The minimum optical phonon frequency of ScInN2 (C2/m) is calculated at several values of biaxial strain in the (001) plane with PET-MAD-S 1.6 in UPET, until it reaches 141 cm⁻¹ to within 1 cm⁻¹. The settings open to calculation are limited to -2.25, -1.5, -0.75 and 0 %.

The first run, at 0 %, gives 130 cm⁻¹. A value below the target from the first run, taken at an end of the range, leaves only one direction open. Next in that direction is -1.5 %, with a result of 140 cm⁻¹. This meets the target within the tolerance, so the search is complete after two runs.